A search through phosphorus-doped crystals for a given substitution energy

Calculations with rev-vdW-DF2 in Quantum ESPRESSO 7.5, one candidate at a time, are used to find which of 11 phosphorus-doped crystals has a substitution energy of 1.6 eV, allowing 0.1 eV. For every candidate, the distance to the site's neighbours is known from previous calculations, as the following table shows.

\begin{tabular}{lrrr}
\hline
candidate & crystal structure & defect & mean distance to neighbours (Å) \\
\hline
WS2 & P6\_3/mmc & P-doped, cell of 24 atoms & 2.43 \\
WMo3Te6Se2 & P-6m2 & P-doped, cell of 36 atoms & 2.43 \\
Mo2Te3S & P3m1 & P-doped, cell of 24 atoms & 2.45 \\
Mo2Te3Se & P3m1 & P-doped, cell of 24 atoms & 2.43 \\
Nb2CS2 & R-3m & P-doped, cell of 35 atoms & 2.54 \\
WMoTe3S & P3m1 & P-doped, cell of 24 atoms & 2.45 \\
PdPtSe4 & P2\_1/c & P-doped, cell of 24 atoms & 2.37 \\
TiMoTe2S2 & P3m1 & P-doped, cell of 24 atoms & 2.43 \\
TiMoTe3Se & P3m1 & P-doped, cell of 24 atoms & 2.43 \\
WMoTe2SeS & P3m1 & P-doped, cell of 24 atoms & 2.41 \\
TaWSe4 & P-6m2 & P-doped, cell of 24 atoms & 2.44 \\
\hline
\end{tabular}

Earlier results for phosphorus-doped crystals offer a useful guide: among them, a larger distance to the site's neighbours mostly goes with a higher substitution energy. That pattern shapes the choice of which candidate to try.

For P-doped Mo2Te3Se, the first crystal tried, the result is 0.9 eV. Since the value is below the target, the search moves to a crystal with a larger distance to the site's neighbours, namely P-doped Mo2Te3S (2.45 Å), which gives 1.2 eV. The value lies below the target. A larger distance to the site's neighbours is needed, and P-doped Nb2CS2, with 2.54 Å, gives 1.6 eV. That is within the tolerance, so this crystal is the one the search was looking for, found after three runs.